Which of these 8 crystals of space group R-3m that contain sulfur has a Fermi velocity of 6.440 ×10⁵ m/s, within 0.100 ×10⁵ m/s? To find out, I calculate the Fermi velocity for one candidate at a time with r2SCAN in VASP. The structures used here come from an earlier relaxation with PBE, not with the method used for these values. Here are the candidates with their mean atomic masses, which are known in advance:

<table>
<tr><th>candidate</th><th>mean atomic mass (u)</th></tr>
<tr><td>NaTiS2</td><td>33.74</td></tr>
<tr><td>AuSbS2</td><td>95.71</td></tr>
<tr><td>Hg2SeS</td><td>128.05</td></tr>
<tr><td>Mn2TeS</td><td>67.38</td></tr>
<tr><td>HgSbS2</td><td>96.62</td></tr>
<tr><td>LiTiS2</td><td>29.73</td></tr>
<tr><td>YZrS2</td><td>61.06</td></tr>
<tr><td>Cd2TeS</td><td>96.12</td></tr>
</table>

Among crystals of space group R-3m that contain sulfur, a higher mean atomic mass has mostly gone with a higher Fermi velocity in earlier results. That helped decide which candidate to try.

The first calculation, for NaTiS2, gave 2.542 ×10⁵ m/s.

Too low, so the search moved to a higher mean atomic mass. The next candidate, HgSbS2 with 96.62 u, gave 6.440 ×10⁵ m/s.

That matches the target of 6.440 ×10⁵ m/s within the tolerance, so this is the crystal I was looking for. It took two runs to find it.